## Selecting from crystals that contain sulfur a crystal with a chosen effective electron mass

Calculations with SCAN in VASP are used to find which of 10 crystals that contain sulfur has an effective electron mass of 1.50 mₑ, within 0.05 mₑ. They are made for one candidate at a time. A word on the structures: they were relaxed with r2SCAN+D3(BJ) before the calculations reported here. Previous calculations provide the band gap for all candidates. They are shown in the table that follows.

```json
[
  {"candidate": "GeS2 (Ibam)", "band gap (eV)": 2.2},
  {"candidate": "HfPt2S6 (P-31m)", "band gap (eV)": 1.3},
  {"candidate": "Hg3Sb2S2Cl8 (C2/m)", "band gap (eV)": 3.0},
  {"candidate": "Ga2In2Se3S (P3m1)", "band gap (eV)": 1.0},
  {"candidate": "Hg3BiSbS2Cl8 (Cm)", "band gap (eV)": 3.0},
  {"candidate": "Hg3Bi2S2Cl8 (C2/m)", "band gap (eV)": 3.2},
  {"candidate": "H3C3S (P2_1/c)", "band gap (eV)": 1.6},
  {"candidate": "Sn3Se4S2 (P3m1)", "band gap (eV)": 0.9},
  {"candidate": "MoSeS (P6_3mc)", "band gap (eV)": 0.9},
  {"candidate": "WS2 (R3m)", "band gap (eV)": 1.2}
]
```

Within crystals that contain sulfur, earlier results show a larger band gap mostly paired with a larger effective electron mass, and this is what guides the choice here. For WS2, the first candidate, the calculation gives an effective electron mass of 0.56 mₑ. Too low. Following the rule of thumb, we choose GeS2, whose band gap of 2.2 eV is larger, and find 0.64 mₑ. To bring the value up, we move to a larger band gap and take Hg3Bi2S2Cl8, at 3.2 eV. The calculation gives 1.47 mₑ. Since the result is within the tolerance, the search has found its crystal.